The task is to find the pressure that gives TaNbO4 (Cmmm) a density of 8.15 g/cm³, to within 0.03 g/cm³. The density is calculated with PBEsol in Quantum ESPRESSO 7.5. The available runs are limited to 0, 5, 10 and 20 GPa.

A first calculation at 10 GPa gives 8.30 g/cm³. The value so far is too high. It is known that pressure raises the density. The next setting is therefore 0 GPa, on the side this points to. It gives 8.01 g/cm³. The last two runs define a straight line. It meets the target at roughly 4.8 GPa, so the next run is at 5 GPa. The value is 8.16 g/cm³. The result falls within the tolerance around the target. The search is complete after three runs.